At what biaxial strain in the (100) plane does Zr2TeSe3 (Cm) get a mean nearest-neighbour distance of 2.7215 Å, within 0.0007 Å? Calculations with r2SCAN+D3(BJ) in VASP answer that. Keep in mind that calculations could only be done for -1, -0.5, 0, +0.5 and +1 %.

Starting at 0 %, the result is 2.7182 Å. The value so far is too low. Since stretching a crystal usually moves its atoms apart, the next setting to try is +0.5 %, which gave 2.7219 Å. Close enough: the result is within tolerance, and two runs were needed in total.